This record asks which of 9 crystals that contain titanium has a formation energy of -2.8987 eV/atom, to within 0.0600 eV/atom. The formation energy is calculated for one candidate at a time with PBEsol in VASP.

Earlier calculations give the following values of mean nearest-neighbour distance for the candidates:

| candidate | structure | mean nearest-neighbour distance (Å) |
|---|---|---|
| TiNi9Mo2 | R3m | 2.49 |
| Ti3TaZn2Si2 | Fmm2 | 2.71 |
| ZrHfTi2N4 | Cm | 2.14 |
| HfTi2MoO8 | Pmmm | 1.99 |
| Zr3TiPd4Sn4 | P-43m | 2.70 |
| Ti2Zn3Rh3 | Fmmm | 2.60 |
| ZrTi2NbSi4 | Pmmm | 2.61 |
| TiNbCl6 | Fm-3m | 2.37 |
| HfTiWMoSi4 | Pm | 2.60 |

The choice was guided by earlier results for crystals that contain titanium: where the mean nearest-neighbour distance is larger, the formation energy is mostly higher as well.

First candidate: TiNbCl6, -1.3117 eV/atom.

As the result exceeds the target, the next candidate has a smaller mean nearest-neighbour distance. HfTi2MoO8 (1.99 Å) yields -2.8883 eV/atom.

The result lies within the tolerance, which makes this the crystal being looked for.